Finding the biaxial strain in the (010) plane that gives HfTiSi3Ge (C2) a chosen volume per atom

For HfTiSi3Ge (C2), we look for the biaxial strain in the (010) plane that gives a volume per atom of 15.70 Å³, to within 0.03 Å³. Each run is a PBE calculation in VASP 6.6.1. Only the settings -2.4, -1.6, -0.8 and 0 % are open to calculation, and no values in between can be tried.

The search opens with a run at −0.8 %, which gives 15.50 Å³. So far the value is too low. Physics gives a clear hint here: stretching a crystal usually gives it more volume. Following that hint, we move to 0 % and obtain 15.72 Å³. The search is finished, since this value is close enough to 15.70 Å³. It took two runs.